Among 12 crystals of space group I-4m2, one with a maximum zone-centre phonon frequency without LO shift of 391.0 cm⁻¹, within 30.0 cm⁻¹, is sought. The maximum zone-centre phonon frequency without LO shift is calculated for one candidate after another with MACE-MPA-0 in MACE.

The table below lists the volume per atom of the candidates as known from earlier calculations.

\begin{tabular}{lr}
\hline
candidate & volume per atom (Å³) \\
\hline
LuScNb2O8 & 13.9 \\
LaGdSi4 & 20.4 \\
Zn3SeS2 & 21.3 \\
MgCoPCl & 18.7 \\
Y2GeS4 & 23.9 \\
LuNbSiGeO8 & 11.6 \\
In5SbAs4 & 31.0 \\
HfNbGe2O8 & 11.7 \\
SnBiSbTe4 & 35.1 \\
HfSi2GeO8 & 10.3 \\
FeCoB2 & 7.8 \\
MgAl2Ga & 17.9 \\
\hline
\end{tabular}

Earlier results for crystals of space group I-4m2 show that a larger volume per atom mostly goes with a lower maximum zone-centre phonon frequency without LO shift. This is used to guide the choice.

As the first candidate, Zn3SeS2 is calculated, and its maximum zone-centre phonon frequency without LO shift comes out as 296.9 cm⁻¹. Too low a value is obtained, so the search moves to a smaller volume per atom. For MgCoPCl, with 18.7 Å³, the result is 386.2 cm⁻¹. With this result, the search is concluded. This crystal meets the target.